### Adjusting the share of In replaced by Sc to bring MgAlInO4 (R3m) to a target lattice parameter a

Search for the share of In replaced by Sc that brings the lattice parameter a of MgAlInO4 (R3m) to 3.241 Å, within 0.002 Å, using PBEsol calculations in VASP. The available settings are 0, 33.3, 66.7 and 100 %. No runs are possible between or beyond them.

First run at 0 %: 3.285 Å.

An end setting was used first and its value is too high. Only one side is left to search, and 33.3 % comes next, with 3.272 Å.

Still short of the target after the last step, so further in the same direction, to 66.7 %. Result: 3.256 Å.

Drawing a straight line through the last two points puts the target near 98 %. The closest setting on offer is 100 %. Result: 3.242 Å.

Inside the tolerance, so search finished. Total: four runs.

All runs described above are listed below in the order in which they were made.

```
share replaced (%)  a (Å)
0                   3.285
33.3                3.272
66.7                3.256
100                 3.242
```